# Finding the share of Si replaced by Ge that gives Si (diamond) a target shear modulus

The task is to find the share of Si replaced by Ge at which Si (diamond) has a shear modulus of 56 GPa, to within 1 GPa. The calculations use PBE in GPAW 26.7.0. We can only run the calculation at the following settings: 0, 25, 50, 87.5 and 100 %.

We start at 0 % and obtain 62 GPa. With the first run at one end of the range giving too high a value, the search can only continue toward the other end. The next step is 50 %, which yields 56 GPa. This is close enough to 56 GPa, so the search is complete after two runs.